Using PBEsol+DMFT in w2dynamics 1.1.5 on the bands of Quantum ESPRESSO 7.5, we calculate the maximum lasting d-shell moment of 8 crystals of space group Cmmm one after another until one reaches 3.514 μB within 0.100 μB. We use crystal structures that were previously relaxed with PBEsol. The DMFT results are for the paramagnetic state at 600 K.

The table below lists the maximum instantaneous d-shell moment of each candidate from earlier calculations.

| candidate | max. instantaneous moment of a d shell (μB) |
|---|---|
| Cr5Ni | 2.084 |
| MnPt7 | 4.027 |
| MnCu5 | 3.660 |
| MnAu5 | 3.975 |
| Al3Pd5 | 0.690 |
| Al3Fe4Ni | 1.825 |
| Li2CdCo6Si3 | 1.331 |
| Al3Fe5 | 2.442 |

Earlier results for crystals of space group Cmmm show that those with a larger maximum instantaneous d-shell moment mostly have a larger maximum lasting d-shell moment, and this trend guides the choice among the candidates.

For MnPt7, the first candidate, we obtain a maximum lasting d-shell moment of 3.913 μB. The value exceeds the target, and we choose MnCu5, whose maximum instantaneous d-shell moment is smaller at 3.660 μB. It gives 3.530 μB. With this result, the search finds the crystal that matches the target of 3.514 μB.